The aim is to identify the strain along [110] under uniaxial stress for which the density of NbAlPb2O6 (P4/mmm) equals 8.338 g/cm³ to within 0.006 g/cm³. This is addressed by calculations with Quantum ESPRESSO 7.5 at the PBE level. Runs are possible at 0, +1, +2 and +3 % only, and no other settings were considered.

A first run at +2 % gives 8.262 g/cm³. It is known that stretching a crystal usually lowers its density. With the value so far too low, +1 % was therefore calculated next, giving 8.301 g/cm³. The straight line through the two latest values crosses the target at roughly +0.1 %. Accordingly, 0 % is chosen as the nearest available setting, and 8.338 g/cm³ is obtained. With 8.338 g/cm³ at 0 %, the target is met. In total, three runs were required.